**Adjusting the share of Cd replaced by Zn to bring CdO (rock salt) to a target lattice parameter a**

At what share of Cd replaced by Zn does the lattice parameter a of CdO (rock salt) reach 4.33 Å, within 0.02 Å? To be settled by PBE calculations in VASP. Calculations are limited to the settings 0, 25, 50, 75 and 100 %.

At 50 % the result is 4.60 Å. Result above target, direction not yet known. A further run at 100 % gives 4.34 Å. This is close enough to 4.33 Å, so the search ends here, after two runs.